The question is at which pressure the maximum zone-centre phonon frequency without LO shift of Zr2SN2 (P-3m1) comes to 594 cm⁻¹ to within 2 cm⁻¹. It is answered by calculations with PBEsol in VASP. No setting other than 0, 2, 4 and 8 GPa can be used in the runs.

First setting: 4 GPa. Result: 610 cm⁻¹. With the result above the target and only one point available, a probe at 8 GPa follows and yields 626 cm⁻¹.

The last two runs, joined by a straight line, place the target at about 0.0 GPa. At 0 GPa, the nearest setting available, the result is 593 cm⁻¹. With this result inside the tolerance, the search is concluded.

For reference, the complete set of runs is given below in the order of execution.

```
pressure (GPa)	max. phonon at Γ, no LO shift (cm⁻¹)
4	610
8	626
0	593
```